**Protocol: selecting one of the crystals of four elements by its minimum direct gap**

I want to find, among 11 crystals of four elements, one with a minimum direct gap of 1.082 eV, within 0.100 eV. I compute the candidates one after another with PBEsol in VASP. Known values of the formation energy, from earlier calculations, for each candidate:

| candidate | structure | formation energy (eV/atom) |
|---|---|---|
| WSiSn2O8 | R3m | -1.836 |
| CsAlSiO4 | P6_3 | -2.859 |
| CsTlP2S6 | Imm2 | -0.527 |
| Ba2Ti3PbO9 | Cmm2 | -2.950 |
| In2SiSnO7 | Cm | -1.953 |
| ZnAl4SnO8 | C2/m | -2.308 |
| LuScTa2O8 | I-4m2 | -3.100 |
| Ba3ZrTi2O9 | P-3m1 | -3.276 |
| Zr2GeSnO8 | P-4m2 | -2.487 |
| ScCuSO | R3m | -1.778 |
| Sr2TiPbO6 | P4mm | -2.473 |

Earlier results for crystals of four elements show that those with a higher formation energy mostly have a smaller minimum direct gap. I use this to guide the choice of the next candidate.

My first calculation is for Sr2TiPbO6. It gives 1.412 eV.

The last value is too high. I continue with ZnAl4SnO8, whose formation energy of -2.308 eV/atom is higher, and get 1.391 eV.

The value is above the target. I move to In2SiSnO7, whose formation energy is higher (-1.953 eV/atom), and obtain 2.066 eV.

For In2SiSnO7, the value went the wrong way, contrary to the rule of thumb, so the formation energy does not decide everything. I go on. With the result above the target, I go to a higher formation energy and calculate ScCuSO (-1.778 eV/atom). It gives 1.085 eV.

This crystal is the one I was looking for, so the search ends here.